From a set of 16 crystals of space group R3 that contain oxygen, a crystal with a refractive index of 2.587, allowing a deviation of 0.030, is to be found. Each candidate is calculated individually in the unnamed code at the PBEsol level. Earlier calculations provide the minimum direct gap for each candidate. These values are collected below.

\begin{tabular}{lr}
\hline
candidate & minimum direct gap (eV) \\
\hline
Li2TaNbO6 & 3.584 \\
Cd2SiGeO6 & 2.172 \\
LiTa2AgO6 & 2.287 \\
HfTiZn2O6 & 3.221 \\
YIn3O6 & 2.093 \\
HfZn2SiO6 & 3.443 \\
Sc2AlInO6 & 3.847 \\
Mg2SiGeO6 & 4.801 \\
MgHfAl2O6 & 5.125 \\
TiZn2PbO6 & 1.605 \\
NaZr2BiO6 & 3.253 \\
AlIn3O6 & 1.850 \\
NaTi2BiO6 & 2.794 \\
HfZn2SnO6 & 2.517 \\
YAl3O6 & 5.004 \\
Y3AlO6 & 4.663 \\
\hline
\end{tabular}

The choice of candidates is guided by earlier results for crystals of space group R3 that contain oxygen, in which a larger minimum direct gap mostly goes with a lower refractive index. As the first candidate, LiTa2AgO6 is calculated, and its refractive index comes out as 2.424. A smaller minimum direct gap is sought in the next candidate because the last result lies below the target. This leads to TiZn2PbO6, with 1.605 eV, which gives 2.596. The search ends here, since this crystal reaches the target of 2.587 within the tolerance after two runs.